## A search among crystals that contain rubidium for a given density

Which of 13 crystals that contain rubidium has a density of 3.7 g/cm³, within 0.2 g/cm³? The density is calculated for one candidate at a time, with PBEsol in Quantum ESPRESSO.

For each candidate, the known mean atomic mass is shown in the table.

```
candidate,mean atomic mass (u)
Rb2PtC2 (P-3m1),78
RbBi (P4/mmm),147
RbAu (CsCl type),141
RbCaHfNbO6 (F-43m),49
RbNaO (P4/nmm),41
RbAuO (I4/mmm),99
Rb2CrF6 (Fm-3m),37
RbK3H4 (Pm-3m),26
CsRbPb2Cl6 (P4/mmm),85
Rb2ZrF6 (P-3m1),42
RbZnF3 (cubic perovskite),42
Rb4I3Br (Pm-3m),100
RbOs2Se6 (Fd-3m),104
```

We choose candidates using a trend in earlier results for crystals that contain rubidium. In these, the density is mostly higher when the mean atomic mass is higher.

We start with RbAuO, which gives 7.0 g/cm³.

The value exceeds the target. Rb2CrF6, whose mean atomic mass is lower at 37 u, is calculated next. It gives 3.7 g/cm³.

The result is close enough to the target of 3.7 g/cm³. This crystal is the answer, found after two runs.